Selection of a crystal with a given volume per atom from crystals that contain titanium

Using UPET and PET-OMAD-S, the volume per atom is calculated for candidates from a set of 14 crystals that contain titanium, one at a time, until a value within 0.20 Å³ of 16.28 Å³ is found. The mean atomic mass of each candidate is already known and is listed below.

| candidate | mean atomic mass (u) |
|---|---|
| TiTa (WC type) | 114.41 |
| TiNbAlC (P3m1) | 44.94 |
| ZrTi2VSi2Ge2 (Pmmm) | 54.92 |
| Ti2Ta2NbSi5 (R3m) | 69.10 |
| TiAlCuIr (F-43m) | 82.65 |
| Hf2TiC3 (I4/mmm) | 73.48 |
| ZrTi2NbSi8 (Amm2) | 42.05 |
| Ti2HgN2 (P4mm) | 64.87 |
| Ti3Si5C8 (P-4) | 23.76 |
| Ti2NbCN2 (I4mm) | 38.11 |
| Zr2HfTi2N5 (R-3m) | 52.67 |
| Hf3TiN4 (P-6m2) | 79.92 |
| TiNbC2 (P4/mmm) | 41.20 |
| TiTaMo (Imma) | 108.26 |

Earlier results for crystals that contain titanium show that those with a higher mean atomic mass mostly have a larger volume per atom. This guides the choice of candidates.

The first candidate is ZrTi2NbSi8. Its volume per atom is 14.66 Å³.

To raise the result, ZrTi2VSi2Ge2 is chosen, whose mean atomic mass is higher (54.92 u). Its value is 15.25 Å³.

Joining the last two results by a straight line gives a mean atomic mass of about 77.39 u for the target. The closest candidate left is Hf3TiN4, at 79.92 u, which yields 10.86 Å³.

The result for Hf3TiN4 moved away from the target, contrary to the rule of thumb. Mean atomic mass therefore does not determine the outcome alone. The search continues. Since the value falls short of the target, the search moves to a higher mean atomic mass. TiTaMo, at 108.26 u, gives 16.45 Å³.

The value lies within the tolerance around the target of 16.28 Å³, so this crystal is the one sought.